Finding the share of O replaced by N that gives a target maximum gap near the Fermi level for Ta2O5 (Cmmm)

For Ta2O5 (Cmmm), I searched for the share of O replaced by N that gives a maximum gap near the Fermi level of 2.178 eV within 0.080 eV, using PBE in VASP. The setting can only take the values 0, 5, 10 and 20 %.

I began at 20 % and got 0.498 eV. Too low at the extreme setting means the remaining settings are all on one side. The next run uses 10 % and returns 1.124 eV. Not far enough yet, so further along at 5 %. Result: 1.125 eV. Right direction, too short. Going further, to 0 %, gives 2.162 eV. This meets the target within the tolerance. Total: four runs.